Searching crystals that contain aluminium for a given band gap

In this exercise I search 12 crystals that contain aluminium for a band gap of 1.276 eV, within 0.100 eV, calculating one candidate at a time with WC in Quantum ESPRESSO. The crystal structures come from an earlier relaxation with PBEsol. The mean atomic mass is known for all candidates. The table below shows it.

```
candidate,structure,mean atomic mass (u)
AlWAsC,P3m1,74
Al2CuSe4,spinel,62
YAl2Ge2,P-3m1,58
AlCuTe2,I-42d,86
AlN,zinc blende,20
Al5Ni2CuPtIr,Cm,70
Al4B2As5P,Cm,45
Al2SbAs,P3m1,63
Al3As2P,Cc,44
MnAlBi2O6,R3,60
LiMg2AlSe4,I-42m,50
YAl3N4,R-3m,28
```

In earlier results for crystals that contain aluminium, the mean atomic mass and the band gap mostly move in opposite directions: a higher mean atomic mass usually means a smaller band gap. I let this guide the search.

1. My first calculation is for AlWAsC, which gives 0.000 eV.
2. I need a higher value, so I go to a crystal with a lower mean atomic mass. For YAl2Ge2, with 58 u, I get 0.000 eV.
3. Too low. The next candidate should have a lower mean atomic mass, so I pick Al3As2P (44 u), which gives 1.330 eV.

That fits 1.276 eV within the tolerance, and the search ends after three runs.